## Determination of the pressure at which NbMoSnSe6 (P3m1) attains a target mean nearest-neighbour distance

The pressure at which the mean nearest-neighbour distance of NbMoSnSe6 (P3m1) reaches 2.5989 Å, within 0.0020 Å, was sought by calculations at the vdW-DF-cx level with SIESTA. No runs can be carried out except at 0, 2, 4 and 8 GPa.

The starting point was 0 GPa, for which 2.6396 Å was found. A value that is too high has been obtained up to this point. Since pressure usually brings the atoms closer together, the setting 2 GPa is selected next, and the result is 2.6282 Å. A linear estimate from the two most recent runs gives about 7.1 GPa. Since 8 GPa is the nearest available setting, it was used. The result was 2.5998 Å. This lies within the tolerance, and the search is ended.